## Which biaxial strain in the (10-10) plane gives Hf5Ge3 (P6_3/mcm) the density we want

Here's the question. At what biaxial strain in the (10-10) plane does the density of Hf5Ge3 (P6_3/mcm) reach 12.108 g/cm³, within 0.010 g/cm³? We answer it with PBE calculations in GPAW. The choices are -1.5, -1, -0.5 and 0 %. Those are the only settings we can run.

The first run is at 0 %, and it gives 11.945 g/cm³.

Right now we are too low. Here is the physics: stretching a crystal usually lowers its density. That points to -1 %. The result is 12.106 g/cm³. That is inside the tolerance. We end the search after two runs.